Calculations with rev-vdW-DF2 in VASP are used to determine the biaxial strain in the (0001) plane at which the minimum direct gap of Ga2TeSe (R3m) equals 0.530 eV, within 0.050 eV. Runs can be performed at -3.6, -2.4, -1.2 and 0 %, and at no other setting.

The first run, at −1.2 %, gives 0.439 eV. The value is too low. One run does not indicate the direction, so a second run follows at 0 %, giving 0.295 eV.

The linear estimate from the last two runs is about −2.0 %. The run is made at −2.4 %, the nearest available setting, and gives 0.671 eV. The search ends without a match. The settings −2.4 % and −1.2 % are adjacent, and their results bracket the target of 0.530 eV, yet both fall outside the tolerance. The closest result, 0.439 eV, belongs to −1.2 %. A straight line between the two results meets the target at approximately −1.7 %.